We search 12 crystals that contain mercury for a band gap of 3.084 eV, allowing a tolerance of 0.100 eV. Each candidate is treated individually with GPAW at the PBE0@PBE level. Structural relaxation preceded the present calculations and was carried out with PBEsol.

For every candidate, the mean atomic mass is available beforehand and is summarized in the table.

```
candidate   structure  mean atomic mass (u)
Cs4HgP2          R-3m                   113
K2Hg3Ge2S8         C2                    72
Mg3HgSe4        P-43m                    74
Cd2HgSeS2       I-4m2                    95
MgZn2HgTe4      I-42m                   108
ZnHgPbS3         P3m1                    95
CdHgS2          P-4m2                    94
MgHgS2          P-4m2                    72
CdHgW2O8           P2                    67
ZnHgS2         Pmn2_1                    83
K4HgAs2          R-3m                    72
Cd2HgF6         P-3m1                    60
```

Among crystals that contain mercury, previous calculations indicate that a higher mean atomic mass generally accompanies a smaller band gap, and the selection is made accordingly.

We begin with MgZn2HgTe4, for which the band gap comes out as 2.456 eV. The result being too low, the search proceeds to Cd2HgSeS2, whose mean atomic mass of 95 u is lower. It returns 1.832 eV. For Cd2HgSeS2, the value departed from the target against expectation, so the mean atomic mass alone does not determine the outcome. The search proceeds nonetheless. With the result too low, Mg3HgSe4 is selected for its lower mean atomic mass (74 u). Its calculated value is 3.033 eV. Its result meets the target of 3.084 eV, so this is the crystal that was looked for.